Search over the biaxial strain in the (110) plane for a target in-plane stress of TiPtGe (half-Heusler)

The aim is an in-plane stress of 7.4 GPa for TiPtGe (half-Heusler), within 0.9 GPa. The biaxial strain in the (110) plane required is searched for with PBEsol in Quantum ESPRESSO 7.5. No settings other than -3, -1.5, +1.5 and +3 % were considered in the runs.

A first run at +1.5 % gives 3.9 GPa.

The result is too low, and more stretching needs more tensile stress. The next setting is therefore +3 %, for which 7.3 GPa is obtained.

This result lies within the tolerance, so no further runs are made.